Calculations with PBE in CP2K seek the biaxial strain in the (0001) plane at which the density of LaAl2Ge2 (P-3m1) equals 4.92 g/cm³, within 0.01 g/cm³. The possible settings are -1.5, -0.75, 0, +0.75 and +1.5 %. Values between them were not calculated.

The first run is made at −1.5 %. The result is 4.96 g/cm³.

The result so far was too high. Since stretching a crystal usually lowers its density, the next run used 0 %. It gave 4.87 g/cm³.

The last two runs define a straight line. It meets the target at about −0.83 %. The next run is at −0.75 %, the nearest setting. The result is 4.92 g/cm³.

This is close enough to the target. The search took three runs in all.